Using LDA (VWN) in FLEUR, candidates from 9 crystals of space group Pmmm are calculated one after another to find a Fermi velocity of 4.437 ×10⁵ m/s, within 0.100 ×10⁵ m/s. All calculations start from structures previously relaxed with r2SCAN. For every candidate, the known mean atomic mass is given in the following table.

```
candidate,mean atomic mass (u)
AlNiAgPt,97
AlAgPtRh,108
Nb2AlCu,69
AlCuAgPt,98
ZrTiSi2,49
TiTaW2,149
TaNbW2,160
TaW2Mo,161
TaVW2,150
```

Guiding the choice is a trend seen in earlier results for crystals of space group Pmmm, where a higher mean atomic mass mostly goes with a higher Fermi velocity.

A first calculation, for AlCuAgPt, yields a Fermi velocity of 7.242 ×10⁵ m/s. The value lies above the target, so the search turns to a lower mean atomic mass and takes ZrTiSi2, at 49 u. This gives 4.492 ×10⁵ m/s. This crystal is the one the search was looking for, found after two runs.